Finding the biaxial strain in the (0001) plane that gives ScInGe2Te5 (P3m1) its wanted density

This search asks at which biaxial strain in the (0001) plane ScInGe2Te5 (P3m1) reaches a density of 5.761 g/cm³, within 0.007 g/cm³. The unnamed code with rVV10 supplies the values. Only the settings -0.5, 0, +0.5 and +1 % are available for a run, and the search stays within them.

Starting at 0 %, we find 5.741 g/cm³. The current result is too low. Since stretching a crystal usually lowers its density, the next run moves to -0.5 %, which gives 5.774 g/cm³. Between -0.5 % and 0 %, which sit next to each other among the settings, the result crosses 5.761 g/cm³. Neither value lies within the tolerance, so the search ends without a match. -0.5 % gives the nearest result, 5.774 g/cm³. Interpolating linearly, the target falls at about -0.30 %.